# Target bulk modulus in crystals that contain oxygen

Goal: find, among 9 crystals that contain oxygen, a crystal whose bulk modulus is within 6 GPa of 290 GPa. The bulk modulus of each candidate is calculated separately with r2SCAN+D3(BJ)-ATM in the unnamed code.

For each candidate, the volume per atom is known from earlier calculations:

| candidate | structure | volume per atom (Å³) |
|---|---|---|
| Mg2Zn3CdO6 | P31m | 12.344 |
| SnSiO4 | Cmmm | 9.802 |
| LaTaSi2O8 | I-4m2 | 11.741 |
| SiGeSn2O8 | Imm2 | 10.265 |
| HfSiO4 | Cmmm | 10.095 |
| LaLuSc2O6 | R3 | 12.947 |
| SiO2 | rutile | 7.751 |
| ScInO3 | R3c | 12.155 |
| TiSiO4 | P-42_1m | 9.003 |

Earlier results for crystals that contain oxygen show that those with a larger volume per atom mostly have a lower bulk modulus. This guides the choice of candidates.

First, LaLuSc2O6 is calculated. Its bulk modulus is 156 GPa.

Below target, so the search moves to TiSiO4, with a smaller volume per atom (9.003 Å³), and obtains 270 GPa.

A linear estimate from the last two results points to a volume per atom near 8.311 Å³. The closest remaining candidate is SiO2, at 7.751 Å³, with 316 GPa.

No untried candidate has a volume per atom between 7.751 Å³ and 9.003 Å³, the range that the results and the search rule point to. The search therefore ends without a result after three runs. The closest computed value was TiSiO4's, 270 GPa.